Tuning the uniaxial stress of InN (rock salt) by varying the strain along [001] under uniaxial stress

For InN (rock salt), find the strain along [001] under uniaxial stress that gives a uniaxial stress of 3.3 GPa, within 0.4 GPa. Method PBEsol, program SIESTA 5.4.2. The settings are limited to -1.6, -0.8, +0.8 and +1.6 %.

Start at -0.8 %, giving -1.7 GPa. The result so far is too low, and more stretching needs more tensile stress. +0.8 % is therefore next and gives 1.7 GPa. A straight line through the last two runs reaches the target near +1.55 %. The nearest available setting is +1.6 %, which gives 3.4 GPa. That meets the target of 3.3 GPa within tolerance after three runs. Search complete.